## Target degree of spin polarisation near the Fermi level among crystals that contain tin

This page records a search among 10 crystals that contain tin for a degree of spin polarisation near the Fermi level of 30.6 %, with a tolerance of 2.0 %. Each candidate is calculated in turn with PBE in Quantum ESPRESSO 7.5. We already have the mean nearest-neighbour distances of all the candidates from earlier work:

| candidate | structure | mean nearest-neighbour distance (Å) |
|---|---|---|
| MnZnNiSn | P4mm | 2.6205 |
| MnRh2Sn | Heusler | 2.7247 |
| Sr2RuSnO6 | I4/m | 2.1302 |
| SrMnSn2 | I4/mmm | 2.9959 |
| NiRh2Sn | Heusler | 2.6820 |
| MnNi2Sn | Heusler | 2.6233 |
| TiSn | P-3m1 | 2.7730 |
| CoSnN2 | P3m1 | 2.0050 |
| MnSn2 | I4/mcm | 2.7993 |
| VInSnC | P3m1 | 2.1591 |

The choice is guided by earlier results for crystals that contain tin, in which candidates with a larger mean nearest-neighbour distance mostly have a lower degree of spin polarisation near the Fermi level.

Starting with MnRh2Sn, the result is 14.9 %.

This is below the target, so we move to a crystal with a smaller mean nearest-neighbour distance, namely MnZnNiSn (2.6205 Å), which gives 29.5 %.

The result meets the target of 30.6 %, so this is the crystal we wanted.